### Setting the density of Rb2KNb3O9 (P3m1) by variation of pressure

The question addressed was at what pressure the density of Rb2KNb3O9 (P3m1) would be 5.47 g/cm³, with a tolerance of 0.02 g/cm³. It was answered by a series of PBEsol calculations in the unnamed code. The calculations were restricted to 0, 3, 6 and 12 GPa, and no other settings were available.

At 0 GPa, the initial calculation yielded 5.30 g/cm³. The current value was too low, and because pressure raises the density, the search turned to the side this implied. At 6 GPa the result was 5.53 g/cm³. With the target enclosed by the runs at 0 GPa and 6 GPa, the next calculation was carried out at 3 GPa and yielded 5.43 g/cm³. No available setting met the tolerance. The target, 5.47 g/cm³, fell between the results at 3 GPa and 6 GPa, and of these 3 GPa came nearest, giving 5.43 g/cm³. Linear interpolation between them suggested a setting of about 4.2 GPa.